The question is at which strain along [11-20] under uniaxial stress the transverse strain of BaSi2 (CdI2 type) reaches 0.605 %, within 0.060 %. Calculations with SevenNet-l3i5 in SevenNet 0.13.0 provide the answer. Calculations are available only at -1.6, -0.8, +0.8 and +1.6 %, so the search is confined to these settings.

Starting at +1.6 %, the calculation gives -0.606 %. It is known that a crystal that is stretched in one direction usually shrinks across it. As the result so far was too low, the search continued with -0.8 %, yielding 0.304 %. A straight line through the last two results reaches the target at about -1.59 %. The nearest available setting is -1.6 %, which gives 0.603 %. That result falls within the tolerance, which brought the search to an end.